Among 13 gold-doped crystals, we seek one with a change in volume per atom of 2.3 %, allowing a deviation of 0.2 %. Each candidate is calculated separately with PET-OMat-S, using UPET. Earlier calculations give the distance to the site's neighbours of each candidate, and these values are listed in the following table.

```
candidate    crystal structure                      defect  mean distance to neighbours (Å)
LaMg2Al3                P6/mmm  Au-doped, cell of 36 atoms                            2.773
CuPt7                    Fm-3m  Au-doped, cell of 32 atoms                            2.803
Cu2GeO4               I4_1/amd  Au-doped, cell of 28 atoms                            2.028
LaGa2PtIr                 Cmme  Au-doped, cell of 30 atoms                            2.627
VInCd2As4                  I-4  Au-doped, cell of 32 atoms                            2.584
CoPdSi4                 P4/mmm  Au-doped, cell of 24 atoms                            2.573
RuB2                      Pmmn  Au-doped, cell of 24 atoms                            2.306
ZnBeO2                   I-42d  Au-doped, cell of 40 atoms                            2.237
Ag                         hcp  Au-doped, cell of 36 atoms                            2.935
MgZn2Hg2Te5              I-4m2  Au-doped, cell of 50 atoms                            2.766
CoIrSi4                   R-3m  Au-doped, cell of 24 atoms                            2.566
PdPt5Si3                    C2  Au-doped, cell of 36 atoms                            2.752
Ga5Pd                   I4/mcm  Au-doped, cell of 24 atoms                            2.775
```

In earlier results for gold-doped crystals, a smaller change in volume per atom mostly appears together with a larger distance to the site's neighbours, and the search used this relation to decide which candidates to calculate.

The search begins with Au-doped PdPt5Si3, and the calculation gives 0.7 %. The value falls short, so Au-doped CoIrSi4 is calculated next, as its distance to the site's neighbours of 2.566 Å is smaller. This gives 1.0 %. Being below the target, this calls for a smaller distance to the site's neighbours. The next candidate is therefore Au-doped RuB2, whose distance to the site's neighbours of 2.306 Å leads to 2.8 %. The search therefore closed without finding a suitable crystal. Both the rule that guided it and the values obtained so far suggest a distance to the site's neighbours between 2.306 Å and 2.566 Å, yet none of the candidates still untried lies within those bounds. The value for Au-doped RuB2, 2.8 %, was the closest one reached.